At which share of O replaced by S does the formation energy of CdAl2O4 (spinel) come to −2.5475 eV/atom, within 0.0700 eV/atom? Calculations with PBEsol in Quantum ESPRESSO 7.5 answer this. The accessible settings are limited to 0, 25, 50, 87.5 and 100 %.

The first run, at 100 %, gives −1.0114 eV/atom.
The first run used an end setting of the range and the result was too high. Only settings on one side remain. The next run uses 50 %, which gives −1.5699 eV/atom.
The step was too small. Going further, to 25 %, gives −1.9701 eV/atom.
The last step went in the right direction but not far enough. The next run is at 0 %, further on. It gives −2.5070 eV/atom.
The result meets the target of −2.5475 eV/atom within tolerance. The search ends after four runs.